A wanted band gap and where to find it among films that contain gallium

Our task is to find, among 12 films that contain gallium, a crystal with a band gap of 0.96 eV, within 0.06 eV. Each candidate is calculated in turn with r2SCAN, using the unnamed code. Earlier calculations provide the mean nearest-neighbour distance for each of the candidates, and we collect these values in the table that follows.

\begin{tabular}{lrrr}
\hline
candidate & crystal structure & film & mean nearest-neighbour distance (Å) \\
\hline
Ga4Sb2AsP(11-20) & – & 8 Å, P at the surface & 2.4475 \\
Sc4GaPt3(11-20) & R-3m & 9.3 Å & 2.7263 \\
AlGaO3(100) & C2/m & 11.9 Å & 1.8021 \\
Ga5Sb3As2(100) & Imm2 & 6.3 Å & 2.5267 \\
Al2Ga2AsP3(010) & Cm & 5.9 Å & 2.3487 \\
AlGaAsN(11-20) & P3m1 & 7.0 Å & 2.0047 \\
GaIn4Bi3As2(100) & I-4m2 & 6.9 Å & 2.7336 \\
ThGaRh(10-10) & P-62m & 6.1 Å & 2.6824 \\
Y2ScGaN4(010) & Cm & 8.1 Å & 2.0632 \\
Ga6Sb2AsP3(100) & C2 & 12.3 Å & 2.4108 \\
GaCdSbSe(11-20) & R3m & 10.8 Å & 2.5400 \\
AlGa8Ni6(10-11) & R-3 & 11.1 Å & 2.3783 \\
\hline
\end{tabular}

Earlier results for films that contain gallium show that those with a larger mean nearest-neighbour distance mostly have a smaller band gap, and this guides our choice among the candidates. The search opens with Ga5Sb3As2(100), whose calculated band gap is 0.39 eV. As the last result is too low, we pick AlGa8Ni6(10-11), whose mean nearest-neighbour distance of 2.3783 Å is smaller, and find 0.00 eV. The rule of thumb fails for AlGa8Ni6(10-11), whose result lies further from the target, and this reminds us that the mean nearest-neighbour distance is not the only influence. We carry on with the search. To raise the result, a candidate with a smaller mean nearest-neighbour distance is selected: Y2ScGaN4(010) (2.0632 Å), giving 0.94 eV. With this result inside the tolerance, we have found the crystal we were looking for.